Calculations with PBEsol, run in SIESTA, were set up to find the pressure at which the lattice parameter c of Sr2HfNbO6 (P4/mmm) reached 8.09 Å, give or take 0.01 Å. Only a fixed set of settings was available for the simulations: 0, 3, 6 and 9 GPa.

At 0 GPa, the starting point, the result was 8.13 Å. With the current value too high, the search drew on a basic fact: pressure usually shortens the lattice parameters. Following it, the next run was made at 3 GPa and gave 8.08 Å. The value was within the tolerance of the target, which ended the search after two runs. Between the runs, the precise target of 8.09 Å corresponded to roughly 2.40 GPa.